Finding the strain along [110] under uniaxial stress that gives GaIn7Sb8 (P-4m2) the wanted mean nearest-neighbour distance

This search looks for the strain along [110] under uniaxial stress that gives GaIn7Sb8 (P-4m2) a mean nearest-neighbour distance of 2.773 Å, within 0.001 Å. All runs use LDA in CP2K. Only a fixed set of settings is available for runs, namely -1.6, -0.8, 0, +0.8 and +1.6 %.

Our first run is at 0 %, with a result of 2.771 Å. So far the result is too low. The physics helps here: stretching a crystal usually moves its atoms apart. Following that, we go to +0.8 %, which gives 2.773 Å. That lands within the tolerance, so we are done after two runs.